One candidate at a time, PET-OMAD-S runs in UPET look for a crystal among 9 crystals of three elements with a mean nearest-neighbour distance of 2.596 Å, within 0.020 Å. Known mean atomic mass of the candidates:

| candidate | mean atomic mass (u) |
|---|---|
| Sr2Cu3O5 (Immm) | 45 |
| PtMoSi (I4mm) | 106 |
| Mg5SeS4 (I-4m2) | 33 |
| LiAuSb (P4_222) | 109 |
| Cu2GeS3 (Imm2) | 49 |
| Si4Ge5Sn (Imm2) | 59 |
| ZrTeO5 (Amm2) | 43 |
| Ga8Sb3As5 (Cm) | 81 |
| Zr4P4C (I4/mmm) | 56 |

Earlier results for crystals of three elements show that a higher mean atomic mass mostly goes with a larger mean nearest-neighbour distance, which guides the choice.

Sr2Cu3O5 comes first. Its mean nearest-neighbour distance is 2.068 Å.

To go up, the next choice is PtMoSi, whose mean atomic mass of 106 u is higher. It gives 2.543 Å.

Since the result falls short of the target, the next candidate is chosen with a higher mean atomic mass. This is LiAuSb, with a mean atomic mass of 109 u, and its calculation yields 2.764 Å.

Search closed without a match. The results so far and the search rule place the wanted crystal at a mean atomic mass between 106 u and 109 u, but none of the untried candidates falls in that range. The closest result was that of PtMoSi, at 2.543 Å.